This memo describes a search for the strain along [0001] under uniaxial stress at which Zn3Cd2Se2S3 (R3m) has a mean nearest-neighbour distance of 2.4031 Å, with a tolerance of 0.0005 Å. The calculations use PBEsol in VASP 6.6.1. Only the following settings can be evaluated: 0, +0.8, +1.6 and +2.4 %.

A first calculation at 0 % yields 2.3922 Å. The value so far is too low. Since stretching a crystal usually moves its atoms apart, the next run uses +0.8 %, which gives 2.3958 Å. From a straight line through the previous two points, the target should be reached at roughly +2.42 %. The next run, at +2.4 %, gives 2.4029 Å. The result agrees with the target of 2.4031 Å within the tolerance, so no further runs are needed.

The table below lists each run described above, in the order performed.

| strain (%) | mean nearest-neighbour distance (Å) |
|---|---|
| 0 | 2.3922 |
| 0.8 | 2.3958 |
| 2.4 | 2.4029 |